### Finding the thickness of a hydrogen-capped film with (10-11) faces that gives Si (R-3) a chosen electron affinity

At what thickness of a hydrogen-capped film with (10-11) faces does the electron affinity of Si (R-3) reach 3.923 eV, within 0.030 eV? Calculations with PBE in VASP 6.6.1 answer this. Calculations can be done for 5.8, 10.5, 15.1 and 19.8 Å and for no other setting.

A first calculation at 5.8 Å gives 3.551 eV. The value from the first run is too low. That run used an extreme setting, so every remaining setting lies on one side. We try 10.5 Å next and get 3.908 eV. The target is 3.923 eV, and this result lies within the tolerance. We stop here.